Which of 9 crystals of space group R3m that contain oxygen has an effective electron mass of 0.87 mₑ within 0.03 mₑ? The effective electron mass is calculated with r2SCAN in the unnamed plane-wave code, one candidate at a time. Previously calculated minimum direct gaps of the candidates are given in the table below.

| candidate | minimum direct gap (eV) |
|---|---|
| Si3SnO8 | 3.9 |
| ZnAlTlO4 | 1.4 |
| CsKNb2O6 | 3.3 |
| KBrO3 | 4.2 |
| RbLiTaNbO6 | 3.0 |
| ZnGaTlO4 | 0.9 |
| ZnInTlO4 | 0.4 |
| GaInGeO4 | 2.1 |
| MgAlInO4 | 3.5 |

Since earlier results for crystals of space group R3m that contain oxygen show that a larger minimum direct gap mostly goes with a larger effective electron mass, the choice follows this trend. We start with ZnAlTlO4, whose effective electron mass comes out as 0.26 mₑ. This is too low, so a crystal with a larger minimum direct gap follows: CsKNb2O6 (3.3 eV), which gives 1.48 mₑ. Linearly, the last two results point to a minimum direct gap of about 2.3 eV. Among the remaining candidates, GaInGeO4 (2.1 eV) is closest. It gives 0.29 mₑ. The straight line through the last two results reaches the target near a minimum direct gap of 2.7 eV. The nearest candidate left is RbLiTaNbO6 (3.0 eV), with 0.87 mₑ. This result is within tolerance of the target, so this is the crystal sought.